# Which of the films with (11-20) faces has the wanted electron affinity

This search looks among 16 films with (11-20) faces for one with an electron affinity of 3.85 eV, within 0.05 eV. Candidates are calculated one by one with PW91 in GPAW. The crystal structures were relaxed beforehand with another method, PBE.

For each candidate, earlier calculations provide the band gap. These values are given in the table.

```
candidate          crystal structure                    film  band gap (eV)
Ge2SnTe2Se(11-20)               P3m1                   8.4 Å            0.7
Cd2Si2As3P(11-20)                  –   8 Å, P at the surface            0.4
Al2Ga3Sb5(11-20)                   –  9 Å, Sb at the surface            0.8
Ga2SbP(11-20)                   P3m1                   6.2 Å            0.4
MgCdS2(11-20)                   P3m1                   8.2 Å            2.4
Si5Sn(11-20)                    P3m1         6.0 Å, H-capped            1.5
AlInCu2O4(11-20)               P-3m1                   7.8 Å            0.3
Mg2SeS(11-20)                   P3m1                  10.4 Å            3.0
AlIn2AsP2(11-20)                P3m1                   8.3 Å            1.4
In2AsP(11-20)                    R3m                   4.3 Å            1.7
Li2TaSbO6(11-20)                 R-3                   5.2 Å            2.4
GaAlP2(11-20)                   P3m1                   3.9 Å            2.1
SnPbTeS(11-20)                   R3m                   8.8 Å            1.0
MgZn3Se2S2(11-20)               P3m1                   8.0 Å            2.3
Si3Ge4C(11-20)                  P3m1                   3.8 Å            0.5
ZrCdSeC(11-20)                  P3m1                   8.0 Å            0.9
```

For films with (11-20) faces, earlier results link the band gap and the electron affinity. A larger band gap mostly means a smaller electron affinity. The choice of candidates follows this rule.

For In2AsP(11-20), the first candidate, the calculated electron affinity is 3.64 eV.

Since the value is too low, we move to a smaller band gap. The candidate is AlIn2AsP2(11-20) (1.4 eV), which gives 3.83 eV.

This crystal meets the target. The search took two runs.